### AlIn2Sb3 (P3m1): setting the mean nearest-neighbour distance by strain along [11-20] under uniaxial stress

For AlIn2Sb3 (P3m1), the strain along [11-20] under uniaxial stress is varied until the mean nearest-neighbour distance reaches 2.7059 Å, within 0.0002 Å. Each value comes from LDA in GPAW 26.7.0. The calculations can be run at -2, -1, 0, +1 and +2 % and at no other settings.

The search begins at -2 %, with a result of 2.6960 Å. Stretching a crystal usually moves its atoms apart. With the value so far too low, the search continues at 0 %, which yields 2.7054 Å. The direction was right, the step too short. At +1 %, further on, the result is 2.7060 Å. With this result inside the tolerance, the search is complete.